# Finding the biaxial strain in the (001) plane that gives Mn3Co3Pt2 (P4mm) the density we want

Here is how I looked for the biaxial strain in the (001) plane that brings the density of Mn3Co3Pt2 (P4mm) to 11.35 g/cm³, within 0.02 g/cm³. All runs used PBE in Quantum ESPRESSO 7.5. Keep in mind that the calculations can only be done at -2, -1, 0, +1 and +2 %.

The first run, at 0 %, gave 11.38 g/cm³. With the current value too high, and given that stretching a crystal usually lowers its density, the sensible next step was +1 %. It produced 11.30 g/cm³. Neither of the adjacent settings 0 % and +1 % gets within the tolerance, although 11.35 g/cm³ lies between what they give. The best of them is 0 %, with 11.38 g/cm³. By linear interpolation the target would be reached at about +0.4 %, which is not one of the available settings.